For AlAgS2 (P3m1), the strain along [1-100] under uniaxial stress is sought at which the volume per atom comes to 17.942 Å³ (within 0.010 Å³). The runs use PBE+D3(BJ) in CP2K. Runs are possible only at the following settings: -1, 0, +1 and +2 %.

The first run, at +1 %, gives 18.038 Å³. The result so far is too high. As stretching a crystal usually gives it more volume, the search moves to 0 %, which yields 17.945 Å³. The target 17.942 Å³ is met within the tolerance, and the search ends.